### The pressure that gives SrTiSi2 (Pmc2_1) a chosen lattice parameter b

Task: find the pressure at which the lattice parameter b of SrTiSi2 (Pmc2_1) reaches 6.4967 Å, within 0.0300 Å. Calculations with PBE in CP2K 2026.2 answer this. At 0, 2, 4 and 8 GPa a run is possible, and at no other setting.

Run one: 0 GPa, giving 6.8101 Å. Current value: too high. It is known that pressure usually shortens the lattice parameters. Accordingly, 2 GPa comes next and gives 6.6410 Å. From the last two runs, a linear estimate gives roughly 3.7 GPa. 4 GPa is the nearest setting on offer, and it yields 6.4840 Å. Close enough to 6.4967 Å. The search stops after three runs.